Using PBEsol in VASP, we look for the strain along [0001] under uniaxial stress at which the volume per atom of AlGa4InAs6 (P3m1) equals 23.369 Å³ to within 0.010 Å³. Keep in mind that calculations are available only at -1.5, -1, -0.5 and 0 %, so the answer has to be one of these settings.

We start at 0 % and obtain 23.591 Å³. So far the result is too high. Recall that stretching a crystal usually gives it more volume. Following that, we try −1 % next and obtain 23.446 Å³.

Drawing a straight line through the last two results, we expect the target at about −1.53 %. The nearest setting we can use is −1.5 %, and it gives 23.374 Å³. The result lies within the tolerance, and we are done.